# Value of biaxial strain in the (001) plane giving a required density for Ge3Sn2Te3Se2 (Cm)

The density of Ge3Sn2Te3Se2 (Cm) is to reach 6.37 g/cm³, within 0.01 g/cm³, by choice of the biaxial strain in the (001) plane. Runs use PET-OMAD-S in UPET. The settings open to calculation are -3, -1.5, 0, +1.5 and +3 %, and no others.

First run at 0 %: 6.21 g/cm³. So far the result is too low, and because stretching a crystal usually lowers its density, the search moves to -1.5 %: 6.35 g/cm³. Right direction, too short a step. The next run, at -3 %, gives 6.37 g/cm³. This is within the tolerance. The search is complete after three runs.